ZnSiN2 (R3m): finding the biaxial strain in the (0001) plane that gives a target volume per atom

Using PBEsol in VASP, we searched for the biaxial strain in the (0001) plane at which ZnSiN2 (R3m) has a volume per atom of 10.08 Å³, within 0.04 Å³. Only -2.4, -1.2, 0, +1.2 and +2.4 % are available as settings for the runs.

The first run, at 0 %, gives 10.46 Å³.

It is known that stretching a crystal usually gives it more volume. The result so far was too high, so the next setting was -2.4 %. This gave 10.09 Å³.

The target was 10.08 Å³, and this result is within the tolerance. The search ended after two runs.